A series of PBEsol calculations in VASP 6.6.1 was undertaken to establish the biaxial strain in the (001) plane at which the mean nearest-neighbour distance of CoNiPt6Si8 (Cm) lies within 0.0010 Å of 2.3528 Å. It should be noted that results can be obtained only at 0, +1, +2 and +3 %.

The initial run was made at +3 % and produced 2.3747 Å.
The value obtained so far is too high. Since stretching a crystal usually moves its atoms apart, the next run was made at +1 %, which gives 2.3599 Å.
On a straight-line estimate through the last two results, the target lies at about 0.0 %. The next run was therefore made at 0 %, the nearest possible setting, and gave 2.3527 Å.
The tolerance is met, and the search is accordingly closed.